**Finding the share of Mg replaced by Zn that gives MgSe (rock salt) a chosen mean nearest-neighbour distance**

We want the share of Mg replaced by Zn that brings the mean nearest-neighbour distance of MgSe (rock salt) to 2.72 Å, to within 0.01 Å. Calculations with optB88-vdW in CP2K are used to find it. In this workflow the setting can take the values 0, 25, 50, 75 and 100 % and nothing in between.

The search begins with a run at 50 %, which gives 2.74 Å. The value is too high. With only one run we cannot tell the direction, so we try 100 % next and get 2.70 Å.

Drawing a straight line through the last two results, we expect the target near 75 %. We run the closest available setting, 75 %, and get 2.72 Å. Since this is close enough to 2.72 Å, within the tolerance, no further runs are needed. The search took three runs in total.